A series of LDA calculations in GPAW was undertaken to establish the pressure at which the lattice parameter c of AlIn2SbAs2 (P3m1) lies within 0.01 Å of 10.48 Å. The runs are restricted to 0, 1, 2 and 3 GPa, and no other settings are available.

The initial run was made at 0 GPa and produced 10.50 Å.

Because pressure usually shortens the lattice parameters, a value that is too high indicates which side of the range to pursue. The run at 2 GPa was chosen on that basis and yields 10.40 Å.

Since the target falls between the values obtained at 0 GPa and 2 GPa, an intermediate setting, 1 GPa, was chosen next. The result was 10.45 Å.

No setting was found. The settings 0 GPa and 1 GPa are neighbours, and their results enclose the target of 10.48 Å, but each lies outside the tolerance. The result of 0 GPa, 10.50 Å, is the closer one. By linear interpolation, the target corresponds to approximately 0.4 GPa.